**Determination of the biaxial strain in the (001) plane that gives Si2Ge (I-4m2) the required maximum zone-centre phonon frequency without LO shift**

This section describes a search for the biaxial strain in the (001) plane that brings the maximum zone-centre phonon frequency without LO shift of Si2Ge (I-4m2) to 485 cm⁻¹, within 1 cm⁻¹. All runs use PBEsol in GPAW. Calculations are available only at the following settings: -1, -0.5, 0, +0.5 and +1 %.

The search begins at +1 %, where the result is 471 cm⁻¹. With the first run placed at the limit of the range and its value below the target, the choice of direction is fixed. The workflow proceeds to 0 %, for which the result is 478 cm⁻¹.

The straight line through the two latest results crosses the target at about -1.00 %. Accordingly, the next run is made at -1 %, the closest available setting. It gives 484 cm⁻¹. This is sufficiently close to 485 cm⁻¹, and the search concludes at this point.